Aim: find the share of Cd replaced by Hg at which CdS (wurtzite) has a density of 6.710 g/cm³ (tolerance 0.200 g/cm³). Method: PBEsol, run in VASP. We are restricted to 0, 33.3, 50, 83.3 and 100 %. Any other setting cannot be run.

At 33.3 % the result is 5.764 g/cm³. Result below target, direction not yet known. A further run at 50 % gives 6.222 g/cm³. From a linear estimate the target lies at about 68 %. The run at 83.3 %, as near as is available, gives 7.120 g/cm³. Result: no setting found. 50 % and 83.3 % bracket the target of 6.710 g/cm³ but both miss it by more than the tolerance, and no setting lies between them. Best is 83.3 % (7.120 g/cm³). Linear estimate for the target: about 68 %.